# Matching a required minimum direct gap within a set of crystals that contain germanium

Calculations with LDA in CP2K were run on one candidate at a time to find which of 9 crystals that contain germanium had a minimum direct gap of 0.84 eV, within 0.08 eV. Before these calculations, the structures had been relaxed with rev-vdW-DF2. For each candidate, the mean atomic mass was known beforehand:

| candidate | mean atomic mass (u) |
|---|---|
| MgGeO2 (Cmc2_1) | 32.23 |
| GeO (Cmc2_1) | 44.31 |
| CdGeSb2Se5 (P3m1) | 91.49 |
| MgGeO2 (C2/m) | 32.23 |
| GeBi2Sb2Te7 (P-3m1) | 135.61 |
| GeSnO2 (Aem2) | 55.83 |
| Ge8Te4Se3S (Pm) | 85.03 |
| ScGe2SbTe5 (P3m1) | 105.55 |
| Ge4Se3S (Pmc2_1) | 69.94 |

Among crystals that contain germanium, a higher mean atomic mass had mostly gone with a smaller minimum direct gap in earlier results, and the choice was guided by this.

The first calculation, for MgGeO2 (C2/m), gave 2.46 eV.

The result was above the target, so the next candidate had a higher mean atomic mass. This was CdGeSb2Se5 (91.49 u), which gave 0.16 eV.

A straight line through the last two results put the target at a mean atomic mass of about 73.97 u. Of the remaining candidates, Ge4Se3S came nearest, with 69.94 u, and it gave 0.89 eV.

This crystal was accepted as the one sought, which ended the search.